# Search over biaxial strain in the (100) plane for the mean nearest-neighbour distance of Al2Ga2InSb5 (Imm2)

Goal: find the biaxial strain in the (100) plane at which the mean nearest-neighbour distance of Al2Ga2InSb5 (Imm2) reaches 2.697 Å, within 0.002 Å. Calculations with PBEsol in VASP. The available settings are -2, -1, 0, +1 and +2 %, and no others can be run.

The starting run, at -2 %, yields 2.648 Å. Current result: too low. Because stretching a crystal usually moves its atoms apart, -1 % is the setting to try next. The run gives 2.663 Å. The last two runs put the target at about +1.3 % on a straight line. The closest setting, +1 %, gives 2.688 Å. Straight-line estimate: +1.7 %. Next run at +2 %, the nearest available, returns 2.697 Å. That meets the target of 2.697 Å within tolerance. Search closed after four runs.